Screening crystals that contain cadmium by bulk modulus

The target is a bulk modulus of 67.08 GPa, within 5.00 GPa, and the candidates are 10 crystals that contain cadmium. Calculations with LDA in VASP 6.6.1 are run for one of them at a time. The table below gives the formation energy of the candidates, as found in earlier calculations.

```
candidate      structure  formation energy (eV/atom)
Cd6TeSe3S2          P3m1                      -0.530
Be3CdSe3S            R3m                      -0.738
Cd6SeS5             P3m1                      -0.648
In2Cd       antifluorite                       0.041
ZnCdSn2O6             R3                      -1.811
Mg2ZnCdO4           P3m1                      -2.199
ZnCd3Te4           P-43m                      -0.360
CdPbTeSe             R3m                      -0.383
MgZn2CdO4         P4/mmm                      -1.836
Cd2Si       antifluorite                       0.210
```

We are guided by earlier results for crystals that contain cadmium, in which those with a higher formation energy mostly show a lower bulk modulus.

The search begins with Mg2ZnCdO4, whose bulk modulus turns out to be 135.54 GPa.

The result exceeds the target. Next comes Be3CdSe3S, with a higher formation energy of -0.738 eV/atom, and it gives 78.67 GPa.

A straight line through the last two results puts the target at a formation energy of about -0.440 eV/atom. Of the remaining candidates, CdPbTeSe comes nearest (-0.383 eV/atom), and it gives 60.76 GPa.

From a linear estimate based on the last two results, the target lies at a formation energy of about -0.508 eV/atom. The nearest remaining candidate, Cd6TeSe3S2 with -0.530 eV/atom, gives 57.74 GPa.

Cd6TeSe3S2 did not behave as the rule of thumb predicts, since its result moved away from the target. So the formation energy is not everything, and we continue. Since the value is too low, we pick a candidate with a lower formation energy. That is Cd6SeS5, at -0.648 eV/atom, which yields 66.19 GPa.

With this crystal the target of 67.08 GPa is met, and the search ends after five runs.